This search looks for a work function of 4.58 eV, within 0.05 eV, among 11 films with (010) faces that contain molybdenum. Each candidate is calculated in turn with PBEsol in Quantum ESPRESSO 7.5.

The following table lists the mean nearest-neighbour distance of every candidate from earlier calculations.

| candidate | crystal structure | film | mean nearest-neighbour distance (Å) |
|---|---|---|---|
| Ti2Cr3Mo5(010) | – | 11 Å, Ti at the surface | 2.571 |
| Ta2WMo2(010) | Fmmm | 6.8 Å | 2.700 |
| Li2VMoO4(010) | C2/m | 6.9 Å | 1.951 |
| TiMo(010) | – | 9 Å, Ti at the surface | 2.642 |
| NbMo5(010) | Cmmm | 6.7 Å | 2.668 |
| Hf2TiMoC4(010) | C2/m | 7.9 Å | 2.096 |
| WMo2(010) | Fmmm | 8.9 Å | 2.656 |
| WMo(010) | Cmme | 8.9 Å | 2.657 |
| NbW2Mo(010) | Cmm2 | 4.5 Å | 2.570 |
| NbWMo2(010) | Cmmm | 9.0 Å | 2.684 |
| Ta2Cr3Mo5(010) | – | 11 Å, Ta at the surface | 2.571 |

Previous results on films with (010) faces that contain molybdenum indicate that the work function is mostly larger where the mean nearest-neighbour distance is larger. The search relies on this trend. We start with NbMo5(010), which gives 4.81 eV. This exceeds the target. The next candidate has a smaller mean nearest-neighbour distance. We choose Ti2Cr3Mo5(010), with 2.571 Å, which yields 4.83 eV. Ti2Cr3Mo5(010) does not follow the trend. Its result moves away from the target, so the mean nearest-neighbour distance is not the sole guide. The search goes on. Since the value is above the target, we try Hf2TiMoC4(010), with a smaller mean nearest-neighbour distance of 2.096 Å. This gives 3.63 eV. The result undershoots. A larger mean nearest-neighbour distance should help, so we take NbW2Mo(010) (2.570 Å). It returns 4.60 eV. The search is complete after four runs, as this crystal meets the target within the tolerance.